# The mean nearest-neighbour distance of crystals that contain silver and the search for a target value

The question in this part is which of 16 crystals that contain silver has a mean nearest-neighbour distance of 2.94 Å, within 0.03 Å, where the mean nearest-neighbour distance is calculated for one candidate at a time with PET-OMat-S in UPET. For each candidate, the mean atomic mass is already known, as shown in the table below.

```
candidate             mean atomic mass (u)
AgAuPd2 (C2/m)                       129.4
AgAuI2 (R3m)                         139.7
Ag2IBr (P4/mmm)                      105.6
Sc2HfNbAg4 (Pmm2)                     99.1
Ag4WMoO8 (F-43m)                      59.9
TiAlAg6 (Pmm2)                        90.3
Ag2Pb (antifluorite)                 141.0
Ag4PtIr3 (P-6m2)                     150.4
Cs2GaAgBr6 (Fm-3m)                    92.3
InAgAu4 (P-6m2)                      168.4
NbAl2Co8Ag (P3m1)                     60.5
Ag2B (Pnnm)                           75.5
In3Ni6Cu2Ag (P-6m2)                   77.6
Ag3AsS3 (R3c)                         70.7
Ag3Pt (Cmmm)                         129.7
In6NiCu2Ag3Au3 (R3)                  119.3
```

The choice of candidates was guided by earlier results for crystals that contain silver, which show that those with a higher mean atomic mass mostly have a larger mean nearest-neighbour distance as well.

The first candidate is Ag3Pt, whose mean nearest-neighbour distance comes out as 2.82 Å.

The result is too low, which points to a higher mean atomic mass. The next candidate is therefore Ag2Pb, with a mean atomic mass of 141.0 u, and it gives 2.92 Å.

This value is sufficiently close to the target, so this crystal is the one the search was aiming for.